We calculate the mean nearest-neighbour distance of SrTi2PbO6 (P4/mmm) with PBEsol in Quantum ESPRESSO at several values of the pressure until it equals 2.089 Å within 0.001 Å. Runs are possible only at 0, 2, 4 and 6 GPa.

First, at 0 GPa, the result is 2.110 Å.

Value too high. Since pressure usually brings the atoms closer together, next: 2 GPa, giving 2.103 Å.

A linear estimate puts the target at about 6.0 GPa, so 6 GPa is next and gives 2.089 Å.

The result is close enough to 2.089 Å, so the search is complete after three runs.